To establish the pressure at which the band gap of LiNbO3 (R-3c) equaled 2.639 eV to within 0.007 eV, a series of PBE+rVV10L calculations was run in VASP 6.6.1. Prior to these calculations, the structures were relaxed with PBEsol. Only the settings 0, 3, 6 and 9 GPa were available for the calculations.

The first run, at 6 GPa, gave 2.685 eV. The first value was too high. To find the direction of change, a run at 0 GPa was added, yielding 2.575 eV. A linear estimate from the last two runs placed the target near 3.5 GPa. The run at 3 GPa, the closest available setting, yielded 2.637 eV. The target of 2.639 eV was thus met within the tolerance, and no further runs were made.